We look for the share of K replaced by Tl at which KCl (rock salt) has a maximum zone-centre vibration frequency of 58.87 cm⁻¹, within 4.00 cm⁻¹. The runs use PBE in VASP 6.6.1. The search is limited to 0, 25, 50 and 100 %. Runs at other settings are not possible.

We start at 0 %. The result is 137.50 cm⁻¹. After a first run at the end of the range that came out too high, only one direction is left. 25 % gives 128.99 cm⁻¹. Right direction, but too short. We continue to 100 % and get 58.74 cm⁻¹. That matches 58.87 cm⁻¹ within the tolerance, and the search is done.